Calculations with PBE in CP2K 2026.2 are used to find the strain along [001] under uniaxial stress at which the band gap of MgSiSnO5 (Amm2) comes to 2.33 eV, to within 0.01 eV. Structural relaxation had been performed separately, with r2SCAN, before the values reported here were computed. Calculations are available only at 0, +0.8, +1.6 and +2.4 %.

Starting at +2.4 %, the calculation gives 2.25 eV.

A value that is too low at the very edge of the range leaves only one direction open. Accordingly, +1.6 % is tried next, with a result of 2.33 eV.

The value is thus close enough to the target of 2.33 eV, and the search concludes.